Which of 10 crystals that contain lanthanum has a formation energy of −0.739 eV/atom, within 0.100 eV/atom? The formation energy is calculated with RPBE in SIESTA 5.4.2 for one candidate at a time.

The mean atomic mass of each candidate is already known and is listed below.

```
candidate,structure,mean atomic mass (u)
LaSc2BiO6,R32,53.38
RbLaTi2O6,P4/mmm,41.61
Ba2LaNbO6,C2/m,60.25
Cs2LaAgCl6,Fm-3m,72.53
LaRuSi3,I4mm,64.85
LiLa2Rh2,P4/mbm,98.12
La3Sn2N3O4,Immm,63.35
Sr2LaIn,Heusler,107.24
LaRhSi3,I4mm,65.22
La2AlBiO6,P-6m2,60.98
```

Within crystals that contain lanthanum, earlier results link a higher mean atomic mass to a higher formation energy in most cases. The candidates are chosen accordingly. The calculation for LaSc2BiO6, taken first, yields −2.805 eV/atom. The result lies below the target. The search therefore moves to LiLa2Rh2, whose mean atomic mass is higher at 98.12 u, and obtains −0.516 eV/atom. Too high a value calls for a lower mean atomic mass, so LaRhSi3 (65.22 u) follows. It gives −0.788 eV/atom. This crystal matches the target −0.739 eV/atom, so the search stops here after three runs.